# Which biaxial strain in the (0001) plane gives CoPdO2 (R-3m) the density we want?

The task is to find the biaxial strain in the (0001) plane at which CoPdO2 (R-3m) has a density of 8.175 g/cm³, within 0.020 g/cm³. I use LDA in VASP for the calculations. You can choose among -1, 0, +1 and +2 %, since these are the settings at which runs can be done.

I start at +2 % and get 8.123 g/cm³.

The current result is too low. I use the fact that stretching a crystal usually lowers its density to choose the side, and run +1 %. The result is 8.238 g/cm³.

The target of 8.175 g/cm³ falls between the results of the neighbouring settings +1 % and +2 %, and neither lies within the tolerance. So I end without a match and note +2 % as the closest, with 8.123 g/cm³. Drawing a straight line between the two results, I estimate about +1.5 %.